This section seeks, among 10 crystals that contain cobalt, one whose volume per atom is 13.3 Å³ within 0.2 Å³. Each candidate is calculated in turn with PET-OMat-S in UPET.

For all candidates, the known mean atomic mass is given in the following table.

| candidate | structure | mean atomic mass (u) |
|---|---|---|
| FeCoTe2 | Imm2 | 92.5 |
| CoCuPt2 | P-6m2 | 128.2 |
| AlCoCu | I4mm | 49.8 |
| CoNiCuSn | F-43m | 75.0 |
| CoPdB2 | Pmn2_1 | 46.7 |
| TiAl2Co | Pmn2_1 | 40.2 |
| Mn2CoNi12Pt | I4/mmm | 66.8 |
| Co3PdB2 | Fmm2 | 50.8 |
| Co2Pt4Ge3 | Amm2 | 124.0 |
| Fe3CoSe2S2 | Pm | 56.1 |

Earlier results for crystals that contain cobalt show that those with a higher mean atomic mass mostly have a larger volume per atom. This guides the choice among the candidates.

The first candidate is Mn2CoNi12Pt, with a volume per atom of 11.4 Å³. The result is too low, so the next candidate should have a higher mean atomic mass: FeCoTe2, at 92.5 u, which gives 18.1 Å³. Drawing a straight line through the last two results places the target near a mean atomic mass of 74.1 u. The closest remaining candidate is CoNiCuSn, with 75.0 u, which yields 13.4 Å³. The tolerance is satisfied, which identifies this crystal as the one the search was looking for.